We look for the biaxial strain in the (110) plane at which MnCo7 (P4/mmm) has an in-plane stress of 7.0 GPa. A result within 0.7 GPa of this counts as a match. All runs use PBE in VASP. To answer this, we work with a short list of settings: -2, -1, +1 and +2 %. No other settings can be used for the runs.

To start, we run the calculation at -2 %. It gives -8.2 GPa. The value so far is too low. We know that more stretching needs more tensile stress, so the next setting should lie on the side this points to. We try -1 %, which gives -3.9 GPa. If we draw a straight line through the last two results, it meets the target at roughly +1.5 %. We take the closest available setting, +2 %, and get 6.6 GPa. That result lies within the tolerance, and we can stop here. The search took three runs.